Selection among crystals of space group P-4m2 that contain palladium by lattice parameter c

Candidates are calculated one after another until one has a lattice parameter c of 7.1341 Å, within 0.0200 Å. The pool holds 9 crystals of space group P-4m2 that contain palladium. The method is EAM in LAMMPS 22 Jul 2025. The following table lists each candidate with its mean atomic mass.

| candidate | mean atomic mass (u) |
|---|---|
| Mg3Au8Pd | 146.26 |
| FeCo2Ni4Pd | 64.36 |
| Fe2Co3Pd3 | 75.97 |
| FeCo3Ni3Pd | 64.39 |
| FePd3Pt4 | 144.43 |
| Fe3Pd3Pt2 | 109.62 |
| AlFeCo3Pd3 | 72.36 |
| Co3Pd3PtW | 109.37 |
| AlFeCu3Pd3 | 74.09 |

This search draws on earlier results for crystals of space group P-4m2 that contain palladium. In those, the lattice parameter c was mostly larger when the mean atomic mass was higher. The next candidate is chosen accordingly.

1. The calculation for Mg3Au8Pd comes first. Its lattice parameter c is 7.5803 Å.
2. This is above the target. The next candidate should have a lower mean atomic mass. The choice is AlFeCo3Pd3 (72.36 u), which gives 7.4903 Å.
3. The value is too high. The search moves to a lower mean atomic mass. For FeCo2Ni4Pd, with 64.36 u, the result is 7.1324 Å.

With this result the search is complete after three runs. This crystal is the answer.